Selecting from crystals of space group I4mm by basal-plane Drude plasma energy

Which of 14 crystals of space group I4mm has a basal-plane Drude plasma energy of 6.7 eV, within 0.1 eV? We calculate the basal-plane Drude plasma energy one candidate at a time with PBE in VASP. Here is the volume per atom of each candidate, as found in earlier calculations.

```
candidate  volume per atom (Å³)
TiNb2CN2                 10.616
Nb2VCN2                  10.405
Zr2NbCN2                 11.958
HfNbCrN3                 10.712
LaRhSi3                  18.131
Al3NiRu                  13.386
TaWMo                    16.548
CoNiPt                   12.662
FeCoNi                   11.191
ZrHf2C2N                 12.426
HfNb2CN2                 11.338
CoCuPt                   13.040
Zr2HfCN2                 12.293
HfTaWC3                  11.328
```

We let earlier results for crystals of space group I4mm guide the choice. In those, the ones with a larger volume per atom mostly have a lower basal-plane Drude plasma energy.

1. For Al3NiRu, the first candidate, we obtain 4.6 eV.
2. We need to go up, so we try a smaller volume per atom: TiNb2CN2 at 10.616 Å³, which gives 8.3 eV.
3. From a straight line through the last two points, the target should sit at a volume per atom of about 11.814 Å³. Zr2NbCN2, at 11.958 Å³, is the closest one left and gives 7.4 eV.
4. A linear estimate from the last two results points to a volume per atom near 13.002 Å³. Among those left, CoCuPt is closest with 13.040 Å³, and its result is 6.2 eV.
5. Linear estimate from the last two results: a volume per atom of about 12.589 Å³. The nearest remaining candidate is CoNiPt, with 12.662 Å³, and it gives 6.7 eV.

This is close enough, so the search ends with this crystal after five runs.